Which pressure gives NaInCl4 (R-3m) a density of 3.588 g/cm³? The tolerance is 0.020 g/cm³. Runs with PET-MAD-S 1.6 in UPET settle this. Only the settings 0, 1.5, 3 and 4.5 GPa are available for runs.

Starting at 1.5 GPa gives a value of 3.356 g/cm³. It is known that pressure raises the density. The value reached so far is too low. The next run therefore uses 3 GPa. Its result is 3.474 g/cm³.

Drawing a straight line through the last two results gives about 4.4 GPa. The closest setting available is 4.5 GPa. It yields 3.584 g/cm³. This lies within the tolerance, and the search ends.